To find which of 17 point defects in crystals that contain sulfur reaches a substitution energy of 0.67 eV within 0.10 eV, we ran PBEsol calculations in GPAW 26.7.0, one candidate at a time. The change in volume per atom of each candidate was already known from earlier calculations and is listed below.

| candidate | crystal structure | defect | change in volume (%) |
|---|---|---|---|
| GaIn3S6 | R3 | Hg-doped, cell of 30 atoms | 0.34 |
| Zn3Cd3SeS5 | Cm | Li-doped, cell of 24 atoms | -0.33 |
| ZrSnSe2S2 | Cc | Al-doped, cell of 24 atoms | -2.63 |
| Ga2TeS2 | I4_1md | Cd-doped, cell of 30 atoms | 1.44 |
| Cu2ZnSnS4 | I-42m | In-doped, cell of 32 atoms | -0.11 |
| SiGeS4 | I-4 | As-doped, cell of 30 atoms | -0.03 |
| GaCuS2 | I-42d | Ge-doped, cell of 32 atoms | 0.99 |
| Te2S | C2 | Sb-doped, cell of 24 atoms | -1.17 |
| CuCSN | P6_3mc | Se-doped, cell of 32 atoms | 1.80 |
| ZnCd5SeS5 | P2 | Cl-doped, cell of 24 atoms | 2.45 |
| Re4As6S3 | R3m | V-doped, cell of 26 atoms | -0.13 |
| Mn2SeS | R-3m | Cl-doped, cell of 28 atoms | -0.84 |
| Ge2TeS | Cm | Sb-doped, cell of 36 atoms | 1.16 |
| Pb2TeS | R-3m | Se-doped, cell of 28 atoms | 0.72 |
| In4SnS8 | R3m | Sb-doped, cell of 26 atoms | 0.59 |
| MgZnAl4S8 | F-43m | Pb-doped, cell of 28 atoms | 3.72 |
| Ba3Sc2S6 | I4/mmm | La-doped, cell of 33 atoms | -1.54 |

Earlier results had shown that, for point defects in crystals that contain sulfur, the change in volume per atom and substitution energy mostly rise together, a larger change in volume per atom going with a higher substitution energy. This informed the choice.

1. We started with In-doped Cu2ZnSnS4, which gave -0.31 eV.
2. The result fell short of the target, so we went to Sb-doped Ge2TeS, whose change in volume per atom of 1.16 % is larger. It gave 0.63 eV.

It was within the tolerance, so this crystal was the one sought and the search stopped.